Sought: the share of P replaced by As at which In2SbP (P3m1) has a mean nearest-neighbour distance of 2.72 Å, within 0.01 Å. Calculated with RPBE+D3 in VASP. Runs are possible only at the following settings: 0, 33.3, 66.7 and 100 %.

The search starts at 0 %, with a result of 2.66 Å. Run one, at the limit of the range, gave too low a value, which leaves the settings on one side. Of these, 66.7 % is next and yields 2.69 Å. The last step went the right way but not far enough. At 100 % the result is 2.72 Å. That is close enough to the target, so the search stops here.